Let's find, for Mg3ZnO4 (Pm-3m), the pressure at which the change in volume per atom is −5.3 %, allowing 0.3 % either way. The calculations are done with PBEsol in VASP. The runs available to us cover 5, 10, 15 and 20 GPa, and nothing in between.

We start at 20 GPa and get −9.2 %. Look at where we started: an end of the range, and the value was already too low. Only one direction is left, so we go to 10 GPa, which gives −5.2 %. That is within the tolerance, so we stop. Between the runs, an interpolation puts exactly −5.3 % at about 10.25 GPa.